# Screening of crystals with the zinc-blende structure for minimum direct gap

Among 9 crystals with the zinc-blende structure, a crystal with a minimum direct gap of 0.8 eV within 0.1 eV is sought. The minimum direct gap is obtained for one candidate after another from SCAN calculations in GPAW 26.7.0. The crystal structures used here had previously been relaxed with r2SCAN. Known values of the mean atomic mass for the candidates are as follows.

```
candidate,mean atomic mass (u)
ZnS,48.72
BeS,20.54
SnC,65.36
SiGe,50.36
SiSn,73.40
ZnTe,96.49
GaP,50.35
CdS,72.23
AlAs,50.95
```

Earlier results for crystals with the zinc-blende structure show that those with a higher mean atomic mass mostly have a smaller minimum direct gap. This guides the choice of the next candidate.

The first candidate is SiGe, whose minimum direct gap comes out as 2.1 eV. With the result too high, a candidate with a higher mean atomic mass is selected, namely SnC at 65.36 u. It yields 0.9 eV. This is the crystal in question, and no further candidates are examined.